# Biaxial strain in the (0001) plane needed for a chosen minimum direct gap in W2Se3S (P3m1)

At which biaxial strain in the (0001) plane does the minimum direct gap of W2Se3S (P3m1) reach 1.44 eV, within 0.02 eV? We answer this with GFN1-xTB calculations in tblite. The search is limited to -0.75, 0, +0.75 and +1.5 %. Runs at other settings are not possible.

First run: -0.75 %, giving 1.78 eV.

After a first run at the end of the range that came out too high, only one direction is left. +0.75 % gives 1.56 eV.

From the last two runs, a straight line hits the target at roughly +1.57 %. At +1.5 %, the closest setting, the result is 1.45 eV.

That is close enough to 1.44 eV. The search stops after three runs.